The aim was to find, among 10 crystals of space group P3m1 that contain selenium, a crystal with a minimum direct gap of 1.095 eV within 0.030 eV. Calculations used G0W0@PBE in VASP, one candidate after another. The crystal structures had been relaxed beforehand with rev-vdW-DF2. For each candidate, the table gives the known mean atomic mass.

<table>
<tr><th>candidate</th><th>mean atomic mass (u)</th></tr>
<tr><td>ScGe2SbSe5</td><td>78.5</td></tr>
<tr><td>Mo2Te3Se</td><td>108.9</td></tr>
<tr><td>PtSn2SeS5</td><td>74.6</td></tr>
<tr><td>AlInTeSe</td><td>87.1</td></tr>
<tr><td>Mo2SeS3</td><td>61.2</td></tr>
<tr><td>Zr3Se5S</td><td>77.8</td></tr>
<tr><td>WMoTe2Se2</td><td>115.5</td></tr>
<tr><td>W2SeS3</td><td>90.5</td></tr>
<tr><td>Zn2GeSe3</td><td>73.4</td></tr>
<tr><td>HfSn2SeS5</td><td>72.8</td></tr>
</table>

The choice of candidates followed a trend from earlier results for crystals of space group P3m1 that contain selenium. In these, the minimum direct gap mostly falls as the mean atomic mass rises. The first calculation, for PtSn2SeS5, gives 1.888 eV. The result exceeds the target. Mo2Te3Se, with its higher mean atomic mass of 108.9 u, gives 1.103 eV. The result is within the tolerance, so the search ends with this crystal after two runs.